One at a time, 10 crystals that contain carbon are calculated with PBE0@PBE in GPAW until one shows a minimum direct gap of 6.44 eV, within 0.20 eV. Structural relaxation preceded these calculations and was done with PBE. The table below lists the mean atomic mass, already known, for each candidate.

\begin{tabular}{lrr}
\hline
candidate & structure & mean atomic mass (u) \\
\hline
SiCO4 & Cc & 17 \\
GeC & R-3m & 42 \\
Na4ZrCO6 & C2 & 24 \\
RbAuC2N2 & R-3 & 56 \\
Si2PbC3 & Imm2 & 50 \\
Mg2C2S3O3 & C2 & 22 \\
CaBe2CS & P3m1 & 20 \\
Si2CN4 & Aea2 & 18 \\
Mg2Te3C2O3 & C2 & 50 \\
SrC2 & C2/c & 37 \\
\hline
\end{tabular}

Among crystals that contain carbon, a higher mean atomic mass has mostly gone with a smaller minimum direct gap in earlier results, and this guides the search.

For SiCO4, the first candidate, the result is 9.28 eV. That is too high, so a crystal with a higher mean atomic mass comes next: SrC2, whose mean atomic mass is 37 u. It gives 4.70 eV. With the result below the target, Mg2C2S3O3 is chosen for its lower mean atomic mass of 22 u. It gives 4.74 eV. That is too low, so a crystal with a lower mean atomic mass comes next: Si2CN4, whose mean atomic mass is 18 u. It gives 6.55 eV. Since this is within the tolerance of the target value, this crystal is the one that was looked for, found after four runs.